At which strain along [010] under uniaxial stress does In6Se7 (P2_1/m) reach a volume per atom of 26.553 Å³, within 0.020 Å³? We answer that by running r2SCAN calculations in VASP. We can only run it at -1.6, -0.8, 0, +0.8 and +1.6 %, so those are the settings to pick from.

At 0 %, the result is 26.413 Å³. The value so far is too low, and we know that stretching a crystal usually gives it more volume. That points us to +1.6 %, which gives 26.564 Å³. So we're within the tolerance, and that ends the search.